The aim is to find the biaxial strain in its plane at which the film height of GaInSeS (single layer) equals 5.035 Å to within 0.008 Å. Calculations were performed with LDA in VASP 6.6.1. Calculations are available only at -1.5, 0, +1.5 and +3 %.

Starting at 0 %, the calculation gives 4.977 Å.

Too low. With only one run, the direction is unknown, so -1.5 % was tried next. The result is 5.032 Å.

This meets the target within the tolerance, so the search terminates.